**Adjustment of the mean nearest-neighbour distance of CrB2 (P6/mmm) by variation of the thickness of a film with (10-11) faces**

Sought is the thickness of a film with (10-11) faces at which CrB2 (P6/mmm) has a mean nearest-neighbour distance of 1.851 Å (within 0.002 Å). Calculations with PET-OMat-S in UPET 0.3.1 are used for this. No settings other than 3.9, 5.8, 7.7 and 9.6 Å are accessible for the runs.

First, 5.8 Å is tried. This gives 1.845 Å.

Too low a value is found, but one run does not show the direction. A second run at 9.6 Å gives 1.856 Å.

With the target between the values at 5.8 Å and 9.6 Å, 7.7 Å is chosen. This yields 1.850 Å.

Since the tolerance is satisfied, the search stops at this point, after three runs.